Which of 14 crystals that contain zinc has a band gap of 3.4 eV, within 0.1 eV? Candidates are calculated one at a time with PBE+D3(BJ) using VASP 6.6.1. Geometries were taken from a PBEsol relaxation done beforehand.

Below is the mean atomic mass of each candidate, known before the search.

```
candidate          mean atomic mass (u)
MgZnCd2O4 (P3m1)                  47.31
Mg2ZnCdO4 (Pmm2)                  36.30
ZnGa4CdO8 (F-43m)                 41.76
ZnSnSbAs (R3m)                    95.19
MgZn2CdO4 (R3m)                   41.43
NaZnP (P4/nmm)                    39.78
ZnHgTeS (P3m1)                   106.41
InGaZnO4 (R3m)                    44.85
MgZn4CdO6 (Cm)                    41.19
ZnCd2HgO4 (P3m1)                  69.35
Zn3BeSeS3 (P3m1)                  47.54
ZnIn2Te4 (I-4)                   115.06
Zn2Hg2TeSe3 (Pm)                 112.06
Zn2PHO5 (P-1)                     26.97
```

Earlier results for crystals that contain zinc show a trend. Those with a higher mean atomic mass mostly have a smaller band gap. This trend guides the choice of candidates.

The first crystal tried is InGaZnO4, with a band gap of 1.3 eV.

The value is too low. The next crystal, Mg2ZnCdO4, has a lower mean atomic mass of 36.30 u. The result is 1.4 eV.

This lies below the target. Next is Zn2PHO5, whose mean atomic mass is lower, at 26.97 u. Its result is 3.4 eV.

This crystal reaches 3.4 eV within the tolerance. The search stops here.